Runs with PBEsol in GPAW are used to locate the biaxial strain in the (001) plane at which the density of Ti2PtMoSi4 (Pm) equals 7.166 g/cm³, within 0.004 g/cm³. Runs can be set up at 0, +1, +2 and +3 %. Intermediate settings are not possible.

Starting at 0 %, the result is 7.191 g/cm³. Current value: too high. Since stretching a crystal usually lowers its density, the next setting is +2 %. Result: 7.148 g/cm³. The last two runs, joined by a straight line, put the target near +1.2 %. At +1 %, the nearest setting, the result is 7.166 g/cm³. The target was 7.166 g/cm³, and this result is within tolerance. Done.